Which of 12 crystals of space group Pnma has a refractive index of 1.40, within 0.03? The refractive index is calculated for one candidate at a time with PBEsol in VASP 6.6.1.

The minimum direct gaps of the candidates come from earlier calculations. They are as follows.

| candidate | minimum direct gap (eV) |
|---|---|
| BaI2 | 3.1 |
| HfO2 | 3.2 |
| NaMgF3 | 6.9 |
| BaCO3 | 4.4 |
| Li2HClO | 5.2 |
| CaTiO3 | 2.4 |
| KClO3 | 5.6 |
| BaBr2 | 4.1 |
| LiClO3 | 4.8 |
| LiScO2 | 4.3 |
| ZnSiO3 | 3.7 |
| BaCl2 | 4.9 |

Within crystals of space group Pnma, the refractive index is mostly lower where the minimum direct gap is larger. Earlier results show this trend. It guides which candidate comes next. Starting with BaCl2 gives 1.84. The result is above the target. The next candidate should have a larger minimum direct gap. NaMgF3, at 6.9 eV, gives 1.40. This crystal is the match. The search took two runs.